Search over biaxial strain in the (001) plane for a given mean nearest-neighbour distance of Al3Ni9C (P4/mmm)

This part of the data set records a search for the biaxial strain in the (001) plane that brings the mean nearest-neighbour distance of Al3Ni9C (P4/mmm) to 2.2361 Å, to within 0.0007 Å, using calculations with PET-OMat-S in UPET 0.3.1. Because runs are possible only at -2.4, -1.2, 0, +1.2 and +2.4 %, any setting outside this list lies beyond what the data set can address.

The search begins at +2.4 %, where the result is 2.2420 Å. The result up to here was too high. Given that stretching a crystal usually moves its atoms apart, the appropriate next setting was +1.2 %, and it gave 2.2397 Å.

A straight line through the last two runs reaches the target at about −0.7 %. The nearest available setting is −1.2 %, and the run there gives 2.2346 Å. According to a linear estimate based on the last two runs, the target is reached at about −0.5 %. The nearest available setting is 0 %, where the result is 2.2381 Å. Although the target of 2.2361 Å lies between the results of −1.2 % and 0 %, which are neighbours among the available settings, neither result is within the tolerance, so no setting was found. Of the two, −1.2 % is closer, at 2.2346 Å, and a straight line through both results reaches the target near −0.7 %.

The table below lists every run described above in the order in which it was carried out.

\begin{tabular}{lr}
\hline
strain (\%) & mean nearest-neighbour distance (Å) \\
\hline
2.4 & 2.2420 \\
1.2 & 2.2397 \\
-1.2 & 2.2346 \\
0 & 2.2381 \\
\hline
\end{tabular}